### Choosing from crystals that contain aluminium by c-axis lattice thermal conductivity at 300 K

Among 12 crystals that contain aluminium, the aim is one with a c-axis lattice thermal conductivity at 300 K of 69.7 W/(m K), within 3.0 W/(m K). Candidates are calculated one after another with PBEsol in VASP. Below is the transverse speed of sound of each candidate, taken from earlier calculations.

| candidate | structure | transverse speed of sound (km/s) |
|---|---|---|
| Al2GaBN4 | I-4 | 5.9 |
| AlGaInSb3 | P3m1 | 2.2 |
| AlF3 | R-3c | 4.5 |
| GaAlAs2 | I-42d | 3.0 |
| Al3Sb2As | P3m1 | 2.8 |
| AlGa2BN4 | P-42m | 5.3 |
| AlN | R3m | 6.1 |
| ScAlAs2 | P3m1 | 1.9 |
| GaAl3As4 | I-42m | 3.1 |
| Al4AsP3 | R3m | 4.0 |
| AlBSbAs | R3m | 3.4 |
| Al4AsP3 | P-4m2 | 4.0 |

In earlier results for crystals that contain aluminium, the c-axis lattice thermal conductivity at 300 K was mostly higher where the transverse speed of sound was higher. I took this as the guide for the search.

For AlN, the first candidate, the result is 164.7 W/(m K). That is too high, so the next candidate has a lower transverse speed of sound: GaAl3As4, at 3.1 km/s. It gives 37.7 W/(m K). Below the target. Al4AsP3 (R3m) has a higher transverse speed of sound, 4.0 km/s, and gives 27.0 W/(m K). Against the rule of thumb, Al4AsP3 (R3m) moved the value away from the target. The transverse speed of sound evidently does not decide alone. I continued from there. Since the value is too low, the next choice is AlGa2BN4, whose transverse speed of sound is higher at 5.3 km/s. The result is 71.8 W/(m K). This is the crystal I was looking for, so the search ends here.